**The band gap of crystals that contain zinc: locating a target value**

Calculations with AM05 in SIESTA 5.4.2 are used to search 14 crystals that contain zinc for one with a band gap of 1.773 eV, within 0.100 eV. Only one candidate is calculated at a time. The geometries were taken from an earlier relaxation carried out with r2SCAN.

Below, each candidate is listed together with its known mean atomic mass.

| candidate | mean atomic mass (u) |
|---|---|
| ZnSiCl6 (P3) | 38 |
| ZnCdW2Se8 (P2) | 98 |
| MgZn2GaInO6 (Pm) | 40 |
| ZnSiCl6 (P-3) | 38 |
| ZnPdO2 (R-3m) | 51 |
| ZnCu6Bi (Pmm2) | 82 |
| Sc3ZnGaCdO8 (R3m) | 36 |
| ZnGaIn3CdO8 (R3m) | 51 |
| ZnAl3GaCdO8 (R3m) | 33 |
| Zn2Cd3Se2S3 (R3m) | 72 |
| ZnSiCl6 (R-3) | 38 |
| ZrZnSi (P-62m) | 62 |
| ZnHg5Te3Se3 (Cm) | 141 |
| ZnCdHg4Te3Se3 (Cm) | 133 |

The selection is guided by earlier results for crystals that contain zinc, in which a higher mean atomic mass mostly accompanies a smaller band gap.

1. The first candidate is ZnCdW2Se8, and its band gap is found to be 0.000 eV.
2. This is too low, so a crystal with a lower mean atomic mass is taken next: MgZn2GaInO6, whose mean atomic mass is 40 u. It gives 1.115 eV.
3. Since the result falls short of the target, the next candidate should have a lower mean atomic mass. ZnAl3GaCdO8 is chosen (33 u), and 2.954 eV is obtained.
4. The value lies above the target. A candidate with a higher mean atomic mass is therefore needed, and ZnSiCl6 (P3), with 38 u, is calculated, giving 1.793 eV.

This crystal is therefore the one sought, and the search is ended.